Among 9 crystals that contain nitrogen, one with a maximum zone-centre phonon frequency without LO shift of 451 cm⁻¹, within 20 cm⁻¹, is sought. Calculations use MACE-MPA-0+D3(BJ) in MACE 0.3.16, for one candidate at a time.

For all candidates, the mean atomic mass is known in advance. It is given below.

| candidate | mean atomic mass (u) |
|---|---|
| YScIn2N4 (C2/m) | 52.4 |
| Hf3Si3N8 (P-6) | 52.3 |
| Y2Sc2AlN5 (R-3m) | 36.5 |
| Sc3In2N5 (R-3m) | 43.5 |
| GaB3PN3 (Cm) | 21.9 |
| YInN2 (I4_1/amd) | 57.9 |
| NaNO2 (Imm2) | 17.2 |
| Ti3AlN (Pm-3m) | 36.9 |
| AlIn2N3 (P3m1) | 49.8 |

Among crystals that contain nitrogen, earlier results link a higher mean atomic mass to a lower maximum zone-centre phonon frequency without LO shift in most cases. This guides the search.

1. For Y2Sc2AlN5, the first candidate, the maximum zone-centre phonon frequency without LO shift is 644 cm⁻¹.
2. Since the result is too high, Sc3In2N5 comes next. Its mean atomic mass of 43.5 u is higher. The calculation gives 570 cm⁻¹.
3. The last two results suggest, on a straight line, a mean atomic mass of about 54.8 u. So YScIn2N4 comes next, with 52.4 u. It gives 514 cm⁻¹.
4. Too high. The next candidate should have a higher mean atomic mass. YInN2, at 57.9 u, gives 462 cm⁻¹.

This is the crystal that was looked for. The search took four runs.